The thickness of a film with (0001) faces is varied until the band gap of Sr3AlN3 (P6_3/m) lies within 0.01 eV of 0.59 eV. The band gap is obtained with PBEsol in VASP 6.6.1. Only the settings 5.3, 8, 10.7 and 13.3 Å are available for calculation.

Run 1 is at 13.3 Å and gives 0.56 eV.

A value that is too low at the end of the range leaves only one direction open. This was the case for the first run. The next run used 8 Å. The calculation gave 0.63 eV.

The results at 8 Å and 13.3 Å bracket the target. A run at 10.7 Å, between them, gives 0.59 eV.

The target is met within the tolerance. The search ends with this run.